Goal: among 10 crystals of three elements, find one with a density of 5.09 g/cm³ within 0.20 g/cm³. Each candidate is calculated in turn with PBE using VASP. For guidance, the known mean atomic mass of each candidate appears in the following table.

| candidate | structure | mean atomic mass (u) |
|---|---|---|
| NbMnRu2 | Heusler | 87.5 |
| TiVSi2 | Pmmm | 38.7 |
| Na2WO4 | spinel | 42.0 |
| Sc5Ga2N7 | R-3m | 33.0 |
| Fe3O2F4 | Pmn2_1 | 30.6 |
| TiSnO4 | P2_1/c | 38.4 |
| Lu3TaO7 | Cmcm | 74.4 |
| HfTaW4 | F-43m | 182.5 |
| Ti3C2F | P-4m2 | 31.1 |
| NaW3O9 | P6/mmm | 55.3 |

Guiding the choice is a trend from earlier results for crystals of three elements: those with a higher mean atomic mass mostly have a higher density. Starting with Lu3TaO7 gives 9.78 g/cm³. With the value too high, Ti3C2F is tried next for its lower mean atomic mass of 31.1 u. Result: 4.41 g/cm³. From the last two results, a straight line points to a mean atomic mass near 36.6 u. Running TiSnO4, at 38.4 u, gives 5.99 g/cm³. Too high. Turning to a lower mean atomic mass, the next candidate is Sc5Ga2N7 (33.0 u), which gives 4.97 g/cm³. This is the crystal that was looked for. It meets 5.09 g/cm³, and the search needed four runs.